The aim was to find the share of Sc replaced by Ti at which ScRu (CsCl type) has a mean nearest-neighbour distance of 2.7298 Å, to within 0.0060 Å, using PBEsol calculations in Quantum ESPRESSO. The available runs are restricted to 0, 25, 50, 75 and 100 %, and intermediate settings were not computed.

The first run, at 50 %, gives 2.6848 Å. That falls short of the target. To learn which way to move, we ran a second calculation at 0 %, with a result of 2.7410 Å. With the target between the values at 0 % and 50 %, we tried 25 %, between the two, which yields 2.7114 Å. The neighbouring settings 0 % and 25 % bracket the target of 2.7298 Å, but both results fall outside the tolerance, and the search stops without a match. The nearest result is 2.7410 Å at 0 %. Joining the two results by a straight line gives about 9 % for the target.